For HfSnSe2S2 (Pm), the change in volume per atom is to be brought to -3.13 %, within 0.30 %, by varying the pressure. Calculations with rev-vdW-DF2 in CP2K 2026.2 supply the values. Results can be obtained at 1, 2, 3 and 4 GPa, but not at intermediate settings.

At 2 GPa, the starting point, the result is -5.64 %.

The value is below the target, but the direction of change is not yet known. At 4 GPa, a second run gives -9.20 %.

A linear estimate from the last two results puts the target near 0.6 GPa. The closest setting available, 1 GPa, gives -3.29 %.

This meets the tolerance. The search is complete.

The runs described above are listed below in the order in which they were made.

| pressure (GPa) | change in volume (%) |
|---|---|
| 2 | -5.64 |
| 4 | -9.20 |
| 1 | -3.29 |